The question is at which biaxial strain in its plane the mean nearest-neighbour distance of Sn4Te4Se3S (single layer) reaches 2.807 Å, within 0.002 Å. Calculations with PBE in VASP answer it. Only the settings -1, 0, +1 and +2 % are available for runs.

The first setting is +2 %. It yields 2.818 Å. Status: the value is too high. Known relation: stretching a crystal usually moves its atoms apart. Next setting: +1 %. Result: 2.806 Å. This lies within the tolerance. The search ends after two runs.